The task is to determine the shear strain between [110] and [001] that brings the mean nearest-neighbour distance of MnIr (P4/mmm) to 2.59 Å within 0.01 Å. All runs use mBEEF in VASP. Only the settings 0, +1.8, +3.6 and +5.4 % can be run.

At 0 %, the first result is 2.62 Å.

The first run used an end setting of the range and the result was too high. Only settings on one side remain. The next run uses +1.8 %, which gives 2.59 Å. The target of 2.59 Å is met within tolerance, and the search stops here.